### Finding the wanted density among crystals with the spinel structure

Which of 9 crystals with the spinel structure has a density of 6.31 g/cm³, to within 0.07 g/cm³? I answer it with rigid-ion Morse in LAMMPS 22 Jul 2025, one candidate after another. I start from the known mean atomic mass of the candidates, listed here.

```
candidate	mean atomic mass (u)
Al2CoO4	25
Mn2SiO4	29
Ni2SiO4	30
Zn2GeO4	38
MnFe2O4	33
MnCr2O4	32
Co2SiO4	30
MgAl2O4	20
Mg2TiO4	23
```

The choice follows a trend from earlier results for crystals with the spinel structure: a higher mean atomic mass mostly comes with a higher density.

1. Co2SiO4 goes first, at 5.14 g/cm³.
2. That is too low, so I take a crystal with a higher mean atomic mass next: MnFe2O4, whose mean atomic mass is 33 u. It gives 5.07 g/cm³.
3. The value for MnFe2O4 moves away from the target, which shows that the mean atomic mass is not the whole story. Since the result lies below the target, I pick Zn2GeO4, whose mean atomic mass is higher at 38 u. It gives 6.32 g/cm³.

This lies within the tolerance, so the search ends with this crystal after three runs.